## Screening of crystals of four elements by minimum direct gap

Using r2SCAN+rVV10 in the unnamed code, the minimum direct gap of 11 crystals of four elements is calculated one candidate at a time until one lies within 0.10 eV of 1.52 eV.

Values of the formation energy for all candidates were available from earlier calculations and are collected below.

```
candidate           formation energy (eV/atom)
ZnCdPb2O4 (I4mm)                         -1.11
ZrTiGe2O6 (I4mm)                         -2.39
CaZr2PbO6 (P4/mmm)                       -3.08
TaNbH2O6 (R-3)                           -2.16
PbSbS2Br (C2/m)                          -0.69
Cu2GeTeS2 (Imm2)                         -0.34
Ge2Sn2Se3S (Pm)                          -0.36
Mg2ZrTiO6 (P4/mmm)                       -2.75
MgZrGe2O5 (P3m1)                         -2.06
CaHfAl2O6 (R32)                          -3.41
CrW2MoO12 (Cm)                           -2.03
```

For crystals of four elements, earlier results indicate that the minimum direct gap is mostly smaller where the formation energy is higher. The choice of candidates follows this.

We start with Cu2GeTeS2, which gives 0.51 eV.

The result falls short of the target. The next candidate therefore has a lower formation energy: ZnCdPb2O4 (-1.11 eV/atom), which gives 0.52 eV.

Below the target, the search moves to a lower formation energy and takes CrW2MoO12 (-2.03 eV/atom). This gives 1.50 eV.

This crystal meets the target of 1.52 eV within the tolerance, and the search stops.